The band gap of ZnSnO2 (P4mm) should reach 1.228 eV, within 0.080 eV. The pressure needed for this is found from PBE+D3(BJ) calculations in VASP 6.6.1. Calculations are available only at the following settings: 0, 2, 4 and 6 GPa.

The first run, at 0 GPa, gives 1.465 eV. A value that is too high at an extreme setting leaves one direction open. The search moves to 2 GPa, which gives 1.089 eV. The search ends without a setting that meets the target. The settings 0 GPa and 2 GPa are adjacent, and their results enclose 1.228 eV, yet both lie outside the tolerance. Of the two, 2 GPa comes closest with 1.089 eV. Interpolating linearly gives about 1.3 GPa.